## Finding the biaxial strain in the (0001) plane that brings TiCrAlC (P-3m1) to a chosen density

At which biaxial strain in the (0001) plane does the density of TiCrAlC (P-3m1) reach 4.62 g/cm³, within 0.01 g/cm³? Calculations with PET-MAD-S 1.6 in UPET 0.3.1 answer this. Only the settings -2, -1, 0, +1 and +2 % are available for calculation.

Starting at 0 %, we get 4.66 g/cm³. The current value is too high. It is known that stretching a crystal usually lowers its density, so the search shifts to +1 % and finds 4.60 g/cm³. Neither 0 % nor +1 % hits the target within the tolerance, although these neighbouring settings bracket 4.62 g/cm³. The closest result belongs to +1 %, at 4.60 g/cm³. Drawing a straight line between the two gives an estimate of about +0.7 % for where the target lies.